### Screening crystals of space group P4_322 for a target volume per atom

The target was a volume per atom of 33.9 Å³, within 0.9 Å³, and the candidates were 10 crystals of space group P4_322. I calculated them one at a time with PBE in VASP 6.6.1. For every candidate the mean atomic mass was already available, as listed below.

| candidate | mean atomic mass (u) |
|---|---|
| Ge | 72.63 |
| BN | 12.41 |
| C | 12.01 |
| InP | 72.90 |
| SiGe | 50.36 |
| As | 74.92 |
| CdTe | 120.00 |
| BeS | 20.54 |
| InAs | 94.87 |
| Si | 28.09 |

Earlier results for crystals of space group P4_322 showed that those with a higher mean atomic mass mostly had a larger volume per atom, so I used that to guide the choice.

1. My first pick was As, with a result of 28.6 Å³.
2. Too low, so I moved to a higher mean atomic mass and tried InAs, whose mean atomic mass is 94.87 u. The result was 24.0 Å³.
3. The step to InAs led away from the target, against expectation, so the mean atomic mass did not tell the whole story. The search continued. Since the value was too low, I went for CdTe, with a higher mean atomic mass of 120.00 u. It came out at 33.6 Å³.

That matched the target of 33.9 Å³ within the tolerance, which made this crystal the answer.